The question is at which biaxial strain in the (0001) plane the volume per atom of Zr2CN (R-3m) reaches 12.926 Å³, within 0.010 Å³. Calculations with SevenNet-0 in SevenNet are used to answer it. No settings other than 0, +0.5, +1 and +1.5 % can be run.

The first setting tried is 0 %. It gives 12.741 Å³. Because stretching a crystal usually gives it more volume, the search can respond to a value that is too low in a definite way. It continues with +0.5 %. That run gives 12.812 Å³. A linear estimate based on the two most recent runs gives about +1.30 %. The nearest setting available is +1.5 %, and the result there is 12.957 Å³. The target is enclosed by the runs at +0.5 % and +1.5 %. The setting +1 % lies between these and is tried next. It yields 12.885 Å³. A linear interpolation between the results for +1 % and +1.5 % reaches the target of 12.926 Å³ at about +1.28 %. That point lies between two available settings. Neither of them meets the tolerance. The closest result is 12.957 Å³, for +1.5 %.

The following table summarizes every run in chronological order.

| strain (%) | volume per atom (Å³) |
|---|---|
| 0 | 12.741 |
| 0.5 | 12.812 |
| 1.5 | 12.957 |
| 1 | 12.885 |